Which of 11 elemental crystals has a Fermi velocity of 4.03 ×10⁵ m/s, within 0.20 ×10⁵ m/s? The Fermi velocity is calculated with rev-vdW-DF2 in VASP, one candidate at a time. Earlier calculations give the following volumes per atom for the candidates.

```
candidate	structure	volume per atom (Å³)
Ru	fcc	13.56
Mg	hcp	22.64
Cr	bcc	11.22
Rh	hcp	13.84
Mo	fcc	15.77
Re	fcc	14.85
Fe	bcc	11.06
Rb	I4/mmm	85.65
Pd	hcp	15.00
Pb	hcp	30.83
Rb	bcc	85.65
```

Guide for the choice: in earlier results for elemental crystals, the Fermi velocity was mostly higher where the volume per atom was larger.

The calculation for Mo, the first candidate, yields 5.41 ×10⁵ m/s. The result is above the target. We move to a smaller volume per atom and take Fe (11.06 Å³), which gives 4.06 ×10⁵ m/s. It meets the target 4.03 ×10⁵ m/s, and the search ends with this crystal.